# Screening of crystals of space group Fmm2 for a specified mean nearest-neighbour distance

Using PET-OMat-S in UPET, we calculated the mean nearest-neighbour distance for one candidate at a time in order to find which of 12 crystals of space group Fmm2 reaches 2.380 Å within 0.020 Å.

The mean atomic mass of every candidate is known in advance and is given in the following table.

| candidate | mean atomic mass (u) |
|---|---|
| Na4PC4N3 | 18 |
| MnFeCo2B2 | 42 |
| Si3Ge | 39 |
| Al2Ga2Bi3As | 112 |
| Al3InAs2P2 | 51 |
| Cs2Au2Br5Cl | 109 |
| La3Fe4Ru4B6 | 65 |
| Na3VAs2Cl2 | 43 |
| Ga2B2SbP3 | 47 |
| Al2Ga2SbAs3 | 67 |
| AlGaIn2Sb4 | 102 |
| CdAg2SnTe2Se2 | 108 |

For crystals of space group Fmm2, previous calculations indicate that those with a higher mean atomic mass mostly also have a larger mean nearest-neighbour distance, and the next candidate was chosen on this basis. The first candidate, Na3VAs2Cl2, gave a mean nearest-neighbour distance of 2.469 Å. With the result above the target, the search moved to Si3Ge, whose mean atomic mass is lower at 39 u, and obtained 2.377 Å. This crystal thus satisfies the target of 2.380 Å and concludes the search.